For Cu2HgGeS4 (I-42m), we look for the biaxial strain in the (110) plane that gives a band gap of 1.641 eV (within 0.004 eV). Calculations with HISS in the unnamed code will tell us. A note on structures. These were relaxed with HSE06 before the calculations here. The available settings are -3, -2, -1 and 0 %. No values in between can be computed here.

Our starting point is 0 %. There the value is 1.652 eV. The first run sat at the edge of the available settings. Its result was too high, so every remaining candidate lies on one side. We try -1 % and get 1.643 eV. That is within the tolerance, so the search ends.